Which of 15 crystals that contain beryllium has a density of 13.840 g/cm³, to within 0.200 g/cm³? The density is calculated with PET-OMat-S in UPET 0.3.1, one candidate at a time.

The candidates, with their known mean atomic mass:

| candidate | mean atomic mass (u) |
|---|---|
| BeGeAsP (R3m) | 46.9 |
| YBe2BrN2 (P-6m2) | 35.8 |
| CrBe12 (I4/mmm) | 12.3 |
| ZnBeS2 (R3m) | 34.6 |
| ZnBe2Al2Ni (Pm) | 32.7 |
| ZnBe2Al2Cu (Pm) | 33.5 |
| BeFeCo2 (P4/mmm) | 45.7 |
| Be5Pd (F-43m) | 25.2 |
| Ta2Be (I4/mcm) | 123.6 |
| BeCu2S2 (I4/mmm) | 40.0 |
| ZnBeTeSe (P3m1) | 70.2 |
| Mg3BeO4 (I-42m) | 18.2 |
| BeTe (NiAs type) | 68.3 |
| BeCo (CsCl type) | 34.0 |
| Be6TeSe5 (Cm) | 48.0 |

For crystals that contain beryllium, earlier results link a higher mean atomic mass with a higher density in most cases. That trend steers the choice of candidate.

First candidate: Be5Pd. It gives 4.697 g/cm³. The result falls short. Choosing a higher mean atomic mass leads to ZnBeTeSe (70.2 u), which gives 5.032 g/cm³. Below the target, so the search moves to a higher mean atomic mass. Ta2Be, with 123.6 u, gives 13.782 g/cm³. Having found the crystal that meets the target, the search stops after three runs.